# The shear strain between [001] and [110] at which CdTe (zinc blende) reaches the wanted minimum direct gap

Our aim was to tune the shear strain between [001] and [110] until the minimum direct gap of CdTe (zinc blende) came within 0.01 eV of 0.57 eV. All runs were done in VASP 6.6.1 with PBEsol. The calculations could be done at 0, +1.5, +3 and +4.5 % only.

We started at 0 % and got 0.64 eV. The value from the first run, at the extreme setting, was too high. With only one direction left to go, we moved on to +3 %. This run gave 0.57 eV. That lies within the tolerance of the target, so no more runs are needed.